We want the volume per atom of NiCu4AgSn2 (Pm) to be 14.763 Å³, within 0.030 Å³, and vary the biaxial strain in the (010) plane to get there. The calculations use WC in SIESTA 5.4.2. Only the following settings can be run: -1, 0, +1 and +2 %.

At -1 % the result is 14.410 Å³.

So far the result is too low. From physics we know that stretching a crystal usually gives it more volume. Following that, the next run is at 0 %, which gives 14.563 Å³.

A straight line through the last two runs reaches the target at about +1.3 %. The nearest available setting is +1 %, which gives 14.709 Å³.

Not far enough yet. The next setting, +2 %, lies further in the same direction and gives 14.854 Å³.

The best that the available settings offer is +1 %, with 14.709 Å³, and that is still outside the tolerance. The target 14.763 Å³ lies between the results for the neighbouring settings +1 % and +2 %. A straight line through those two results crosses the target at about +1.4 %.

For reference, here are the runs described above, listed in the order they were done.

```json
[
  {"strain (%)": -1, "volume per atom (Å³)": 14.410},
  {"strain (%)": 0, "volume per atom (Å³)": 14.563},
  {"strain (%)": 1, "volume per atom (Å³)": 14.709},
  {"strain (%)": 2, "volume per atom (Å³)": 14.854}
]
```